Strain along [001] under uniaxial stress as a handle on the uniaxial stress of TaMo3Se3S5 (Pm)

Here's a search for the strain along [001] under uniaxial stress at which TaMo3Se3S5 (Pm) has a uniaxial stress of -0.563 GPa (tolerance 0.100 GPa). All runs are PBE+D3(BJ), done in VASP. Only -1.5, -0.75, +0.75 and +1.5 % are available as settings for the runs, so intermediate values can't be checked directly.

The first setting tried is +1.5 %, which gives 0.864 GPa. As the value is too high and more stretching needs more tensile stress, the search shifts to -0.75 %. That run gave -0.528 GPa. -0.75 % does it, with -0.528 GPa. The target of -0.563 GPa was reached in two runs.